Matching a target minimum direct gap within crystals of space group Pmmm

The search covers 10 crystals of space group Pmmm. The goal is a minimum direct gap of 1.86 eV within 0.10 eV, calculated for each candidate in turn with HSE06@PBE in GPAW 26.7.0. The structures come from an earlier relaxation with PBEsol, not with the method used here. You start from the known mean atomic masses of the candidates, listed below.

<table>
<tr><th>candidate</th><th>mean atomic mass (u)</th></tr>
<tr><td>KNaTaNbO6</td><td>43.2</td></tr>
<tr><td>BaMgZrHfO6</td><td>52.7</td></tr>
<tr><td>NaZnHBr2</td><td>49.8</td></tr>
<tr><td>RbPbIBrCl</td><td>107.0</td></tr>
<tr><td>Si3GeO8</td><td>23.7</td></tr>
<tr><td>MgAgHBr2</td><td>58.6</td></tr>
<tr><td>Mg3CdF8</td><td>28.1</td></tr>
<tr><td>NaZnHCl2</td><td>32.1</td></tr>
<tr><td>Hf2SiGeO8</td><td>48.8</td></tr>
<tr><td>NaZnHF2</td><td>25.5</td></tr>
</table>

Among crystals of space group Pmmm, those with a higher mean atomic mass mostly have a smaller minimum direct gap in earlier results, and this guides our choice. The search begins with Hf2SiGeO8. The calculation yields a minimum direct gap of 3.49 eV. The value is too high. Next is MgAgHBr2, whose mean atomic mass of 58.6 u is higher, and the result is 3.59 eV. MgAgHBr2 goes against the rule of thumb and takes the value further from the target. Clearly the mean atomic mass alone does not decide, and you carry on. Since the value exceeds the target, RbPbIBrCl comes next, with a higher mean atomic mass of 107.0 u. It gives 1.86 eV. The value is close enough to 1.86 eV, so this crystal is the answer.